Our question is simple to state: what biaxial strain in the (0001) plane brings the density of MoTeS (R3m) to 6.74 g/cm³, to within 0.01 g/cm³? Calculations with rev-vdW-DF2 in VASP 6.6.1 will tell us. Runs are available at -2.4, -1.6, -0.8 and 0 % and at no other settings.

A first calculation at 0 % yields 6.67 g/cm³. Our current value is too low. Because stretching a crystal usually lowers its density, the next run uses -1.6 %, and the result is 6.81 g/cm³.

The straight line through our last two points crosses the target near -0.80 %. Running at -0.8 %, the closest setting, gives 6.74 g/cm³. This lies within the tolerance, so we are done.